Search for the biaxial strain in the (001) plane at which YTaO4 (P2_1) reaches a given volume per atom

The search looks for the biaxial strain in the (001) plane that brings the volume per atom of YTaO4 (P2_1) to 11.60 Å³ within 0.03 Å³, using PBEsol calculations in VASP 6.6.1. The available settings are -2, -1, 0, +1 and +2 %. Runs at other settings are not possible.

Starting at 0 %, the result is 11.73 Å³. The value is too high, and stretching a crystal usually gives it more volume. The next setting is therefore −2 %, with a result of 11.48 Å³. Drawing a straight line through the last two runs puts the target at about −1.0 %. The run at −1 %, nearest to it, gives 11.60 Å³. The result lies within the tolerance of the target, and the search stops after three runs.

The table below lists all runs described above, in the order in which they were made.

| strain (%) | volume per atom (Å³) |
|---|---|
| 0 | 11.73 |
| −2 | 11.48 |
| −1 | 11.60 |